Calculations with r2SCAN+rVV10 in the unnamed plane-wave code are used to find, among 10 crystals that contain manganese, one whose net spin moment per atom is 1.357 μB within 0.050 μB. Candidates are taken one at a time. Before these calculations, the crystal structures were relaxed with PBE.

For each candidate, the density of states near the Fermi level is already known from previous calculations and is tabulated below.

```json
[
  {"candidate": "Mn3RuN (C2)", "DOS within 0.2 eV of the Fermi level (states/eV per atom)": 0.809},
  {"candidate": "VMnB2S6 (R-3)", "DOS within 0.2 eV of the Fermi level (states/eV per atom)": 0.433},
  {"candidate": "MnCrAlSb (P2_1)", "DOS within 0.2 eV of the Fermi level (states/eV per atom)": 0.548},
  {"candidate": "Mn3Ni3SbP2 (P-6)", "DOS within 0.2 eV of the Fermi level (states/eV per atom)": 0.572},
  {"candidate": "MnFeNi (I4mm)", "DOS within 0.2 eV of the Fermi level (states/eV per atom)": 0.559},
  {"candidate": "MnCo2Ni (Pmm2)", "DOS within 0.2 eV of the Fermi level (states/eV per atom)": 0.806},
  {"candidate": "Mn3Zn2Cr3C2 (P-4m2)", "DOS within 0.2 eV of the Fermi level (states/eV per atom)": 0.488},
  {"candidate": "VMnB2O6 (R-3)", "DOS within 0.2 eV of the Fermi level (states/eV per atom)": 0.347},
  {"candidate": "Mn5Pt2Re (P4/mmm)", "DOS within 0.2 eV of the Fermi level (states/eV per atom)": 0.770},
  {"candidate": "LuMnCoSi2 (I-4m2)", "DOS within 0.2 eV of the Fermi level (states/eV per atom)": 0.512}
]
```

Earlier results for crystals that contain manganese show that those with a higher density of states near the Fermi level mostly have a larger net spin moment per atom. This trend, which holds for crystals that contain manganese, guides the choice of candidates.

The search starts with Mn3Ni3SbP2, which gives 1.150 μB.

The value is too low. A crystal with a higher density of states near the Fermi level is taken next, Mn5Pt2Re (0.770 states/eV per atom), and gives 0.889 μB.

The value for Mn5Pt2Re departs from the target, contrary to expectation from its density of states near the Fermi level. Other factors play a part, and the search proceeds. Since the result falls short of the target, Mn3RuN is chosen next for its higher density of states near the Fermi level of 0.809 states/eV per atom. Its value is 1.384 μB.

This is the crystal sought, as its value is close enough to 1.357 μB.